There are 12 crystals of three elements to choose from. We look for one with a band gap of 3.36 eV, within 0.10 eV. The band gap is calculated with HSE06 in VASP 6.6.1, one candidate at a time. The crystal structures were relaxed beforehand with r2SCAN.

We already have the mean atomic mass of each candidate. The table shows these values.

| candidate | structure | mean atomic mass (u) |
|---|---|---|
| K5Cd2As3 | I4/mmm | 64.5 |
| Na2Sb4O11 | R-3c | 41.7 |
| TaNbW2 | Pmmm | 160.4 |
| TiMnO3 | R-3 | 30.2 |
| Sc3InN4 | C2/c | 38.2 |
| WTeO6 | P4/mmm | 50.9 |
| TaFeO4 | P2_1/c | 50.1 |
| SrMgS2 | P4/mmm | 44.0 |
| CaW2O6 | P-31m | 56.0 |
| AlCo5Si4 | P4/mmm | 43.4 |
| ZrPdGe | half-Heusler | 90.1 |
| SnPb4Te5 | R-3m | 158.6 |

Earlier data on crystals of three elements help here. In these, the band gap is mostly smaller where the mean atomic mass is higher. This tells us which candidate to try.

We start with CaW2O6. The result is 0.00 eV. The last result is too low. We therefore try TiMnO3, whose mean atomic mass of 30.2 u is lower. This gives 3.38 eV. This is the crystal we were looking for. The search stops here.